We have 14 crystals of four elements and want the one whose band gap is 1.69 eV, give or take 0.07 eV. Each candidate is calculated separately with PBEsol in VASP. For each candidate, the formation energy is known from earlier work. The table lists them.

```
candidate    structure  formation energy (eV/atom)
MgZn4S3O2         Imm2                      -1.192
Al3In2As3N2        R3m                      -0.200
Ga2InSbP2         P3m1                      -0.127
Al8Sb3As2P3         Pm                      -0.311
La2MnSnO6         C2/m                      -2.589
NaMgCuTe2        P-4m2                      -0.431
InCdAgSe3           Cm                      -0.419
Al2Ga2As3P          Cm                      -0.392
In2CdSe2S2          C2                      -0.559
MgGaInO4           R3m                      -2.107
SrCdAsF         P4/nmm                      -1.850
MnFeNiPd          P3m1                       0.068
TiVCr2C2          P4mm                      -0.490
SnSeSN2          I-4m2                       0.605
```

For crystals of four elements, previous results suggest that the formation energy and the band gap tend to move in opposite directions. So a candidate with a higher formation energy is likely to have a smaller band gap.

First up is MnFeNiPd, with a band gap of 0.00 eV. The result is below the target, so I moved to a crystal with a lower formation energy, namely MgGaInO4 (-2.107 eV/atom). That gives 2.07 eV. Fitting a straight line to the last two results gives a formation energy of about -1.708 eV/atom. The remaining candidate closest to that is SrCdAsF (-1.850 eV/atom), and it comes out at 0.94 eV. Here is where things stand after three runs: no match. The rule we searched by, together with what the runs gave, puts the formation energy of the wanted crystal somewhere from -2.107 eV/atom to -1.850 eV/atom. None of the remaining untried candidates sits in that range. Of everything computed, MgGaInO4 came nearest, with 2.07 eV.